### Reaching a chosen formation energy in NaLaCd4P4 (P2/m) by adjusting the share of Cd replaced by Zn

At which share of Cd replaced by Zn does NaLaCd4P4 (P2/m) attain a formation energy of −0.5014 eV/atom, within 0.0020 eV/atom? PBEsol calculations in VASP 6.6.1 address this. We considered exclusively the values 0, 25, 50, 75 and 100 %.

Starting from 0 %, the result is −0.4863 eV/atom. Here the first setting, taken from one end of the range, gave too high a result. Consequently, the search moves to 50 %, which gives −0.5052 eV/atom.

The target lies between the results at 0 % and 50 %, so 25 % is tried next. It gives −0.5005 eV/atom. This value is within the tolerance, and the search stops here after three runs. By interpolation, a value of exactly −0.5014 eV/atom lies at about 29.8 %.